For W2TeSe3 (Imm2), we searched for the biaxial strain in the (010) plane at which the minimum direct gap equals 0.799 eV to within 0.009 eV, using PBE as implemented in SIESTA. All structures were taken from an earlier relaxation with PBE+D3(BJ). Runs could be performed only at -3.6, -2.4, -1.2 and 0 %.

A first run at 0 % gives 0.992 eV.

Because the first run was made at an extreme setting and its value came out too high, the search can move in one direction only. With -1.2 %, the result is 0.921 eV.

A straight line through the last two runs reaches the target at about -3.3 %. The nearest available setting is -3.6 %, which gives 0.804 eV.

That result lies within the tolerance, so the search stops after three runs.